The task here is to find the pressure at which the volume per atom of ZrTiN2 (P4/mmm) comes to 10.50 Å³, within 0.01 Å³. We answer it by calculation with PBEsol in VASP 6.6.1. Only a discrete set of settings can be examined here, namely 0, 1.5, 3 and 6 GPa.

Starting at 3 GPa, we find 10.60 Å³.

The value so far is too high. Since pressure lowers the volume per atom, the next setting lies on the side that corrects this, and it is 6 GPa. It gives 10.49 Å³.

The target of 10.50 Å³ is thus met within the tolerance, and the search ends.

Exactly 10.50 Å³ would lie, by interpolation between the runs, at about 5.73 GPa.